### Screening of crystals that contain aluminium for a set minimum direct gap

Here, 9 crystals that contain aluminium are candidates, and the task is to find one whose minimum direct gap is 0.7 eV, within 0.1 eV. Minimum direct gap is calculated for each in turn with LDA in CP2K. rev-vdW-DF2 was used beforehand to relax the crystal structures. The table lists the mean atomic mass of each candidate, which is already known.

\begin{tabular}{lrr}
\hline
candidate & structure & mean atomic mass (u) \\
\hline
Al3B5As8 & Pmm2 & 46 \\
AlB2N3 & P-6m2 & 15 \\
AlBN2 & Pmm2 & 16 \\
AlB2N3 & Amm2 & 15 \\
AlBAs2 & Pmm2 & 47 \\
AlB2N3 & P6\_3/mmc & 15 \\
AlBP2 & Pmm2 & 25 \\
AlBN2 & Amm2 & 16 \\
Al3B5P8 & Pmm2 & 24 \\
\hline
\end{tabular}

Among crystals that contain aluminium, a higher mean atomic mass has mostly gone with a smaller minimum direct gap in earlier results. The search uses this as a guide.

Al3B5P8 is the first candidate. Its minimum direct gap is 1.0 eV. Since the result is too high, Al3B5As8 is chosen for its higher mean atomic mass (46 u). It gives 0.9 eV. AlBAs2 follows, as its mean atomic mass of 47 u is higher and the last result was too high. The result is 0.7 eV. This is within the tolerance of the target, so this crystal is the one sought.